Here are 13 crystals that contain oxygen. We want one whose minimum direct gap comes to 2.2 eV, within 0.2 eV. Candidates are calculated one after another with GAM in VASP.

We already know the mean atomic mass of all candidates. Here it is:

```
candidate	mean atomic mass (u)
BaCaSnO4 (Cmc2_1)	51
GeO2 (I-42d)	35
WO3 (P4/nmm)	58
BaSrSnO4 (Cmc2_1)	58
SnO2 (I-42d)	50
AlAgO2 (P6_3/mmc)	42
Bi2TeO6 (Cmce)	71
SrSnO3 (I4/mcm)	51
BaSnPbO4 (Cmc2_1)	75
SiO2 (P3_221)	20
SrMg2O3 (Immm)	31
AlWO4 (C2/m)	46
HfSiO4 (I4_1/amd)	45
```

For crystals that contain oxygen, the mean atomic mass and the minimum direct gap tend to move in opposite directions. Earlier results show that a higher mean atomic mass mostly means a smaller minimum direct gap. The search follows that hint.

The first candidate is SrMg2O3. Its minimum direct gap comes out at 3.3 eV. The result is too high. The next pick is AlAgO2, with a higher mean atomic mass of 42 u. It returns 2.2 eV. That result is close enough to the target of 2.2 eV. The search ends with this crystal.